**Which of the elemental crystals has the wanted bulk modulus?**

Out of 10 elemental crystals, we wanted the one whose bulk modulus is 225.3 GPa, give or take 6.0 GPa. Each candidate was calculated in turn with CHGNet 0.3.0, using the chgnet package.

We already have the mean nearest-neighbour distance of each candidate from previous calculations. They are:

```
candidate  structure  mean nearest-neighbour distance (Å)
Ni               hcp                               2.4751
Pt               hcp                               2.8065
Se             Pm-3m                               2.7944
Ag               fcc                               2.9409
Al               fcc                               2.8590
Co               hcp                               2.4811
Nb               bcc                               2.8840
Ir               fcc                               2.7411
Zr            P6/mmm                               2.9911
Cu               fcc                               2.5576
```

The choice is guided by earlier results for elemental crystals: in those, a larger mean nearest-neighbour distance mostly came with a lower bulk modulus.

The first candidate is Se, and its bulk modulus comes out at 90.3 GPa. This is less than the target, which points toward a smaller mean nearest-neighbour distance. Cu, with 2.5576 Å, gives 170.9 GPa. That is too low, so the next candidate should have a smaller mean nearest-neighbour distance: Ni, with a mean nearest-neighbour distance of 2.4751 Å. It gives 223.8 GPa. That is close enough to 225.3 GPa, so the search stops with this crystal.